The aim of this search is to find the biaxial strain in the (0001) plane at which the volume per atom of LiNbO3 (R-3) reaches 10.86 Å³, within 0.04 Å³. Each setting is checked by a calculation with r2SCAN+D3(BJ) in the unnamed plane-wave code. No runs can be made between the listed settings, which are -2.4, -1.2, 0, +1.2 and +2.4 %.

Starting at 0 %, the workflow obtains 10.94 Å³. The latest result is too high. The next setting is taken from the side indicated by the fact that stretching a crystal usually gives it more volume, so the search proceeds to -2.4 %, where the value is 10.51 Å³. The runs at -2.4 % and 0 % fall on either side of the target, so -1.2 % is tried between them, giving 10.72 Å³. No available setting meets the tolerance. The target of 10.86 Å³ lies between the results of the neighbouring settings -1.2 % and 0 %, but both miss it by too much. Of the two, 0 % comes closest with 10.94 Å³, and linear interpolation places the target at roughly -0.4 %.